### The volume per atom of Si2N2O (Cmc2_1) as a function of strain along [100] under uniaxial stress

To determine the strain along [100] under uniaxial stress that gives Si2N2O (Cmc2_1) a volume per atom of 12.286 Å³ (within 0.010 Å³), I performed calculations with PBE in CP2K. The available data are limited to the settings -2, -1, 0, +1 and +2 %.

I started the search at 0 %, where the value comes out as 12.159 Å³. It is known that stretching a crystal usually gives it more volume. With the current value too low, this points me towards +1 %, where the result is 12.227 Å³. A straight line through the last two runs reaches the target at about +1.9 %. The nearest available setting is +2 %, and there I obtain 12.291 Å³. With this result inside the tolerance, no further runs are needed. The search took three runs.